The question is at which share of Sn replaced by Ge the mean nearest-neighbour distance of SiSn (zinc blende) comes to 2.60 Å to within 0.01 Å. It is answered by calculations with PBEsol in VASP 6.6.1. The protocol allows calculations at 0, 25, 50, 75 and 100 % and at no intermediate or further settings.

First setting: 100 %. Result: 2.40 Å. Since the result at the extreme setting was already too low, the search continues on the one remaining side with 50 %, which gives 2.47 Å.

The change was in the right sense but too small. A run further along, at 0 %, yields 2.60 Å. The value is within the tolerance, which ends the search after three runs.